# Searching crystals of space group R3c that contain oxygen for a wanted band gap

Question: which of 11 crystals of space group R3c that contain oxygen reaches a band gap of 4.32 eV, to within 0.20 eV? Candidates are run one after another with SCAN in VASP. For the structures, we relied on a prior relaxation with PBE. We already have the mean atomic mass for all candidates, as shown here:

```
candidate,mean atomic mass (u)
TiMnO3,30
RuBiO3,72
YScO3,36
MgSiO3,20
ZnSnO3,46
BiFeO3,63
AlGaO3,29
MgPbO3,56
TiFeO3,30
LiNbO3,30
CdTiO3,42
```

The choice is guided by earlier results for crystals of space group R3c that contain oxygen, where the band gap is mostly smaller when the mean atomic mass is higher.

1. The first candidate is MgPbO3, with a band gap of 1.07 eV.
2. Too low. We move to a lower mean atomic mass and try TiMnO3 (30 u), which gives 1.51 eV.
3. That is too low, so next comes a crystal with a lower mean atomic mass: MgSiO3, at 20 u. It gives 5.82 eV.
4. From the last two results, a straight line suggests a mean atomic mass of roughly 23 u. We try AlGaO3 (29 u), the nearest remaining, and get 4.24 eV.

That matches the target of 4.32 eV, so the search ends here.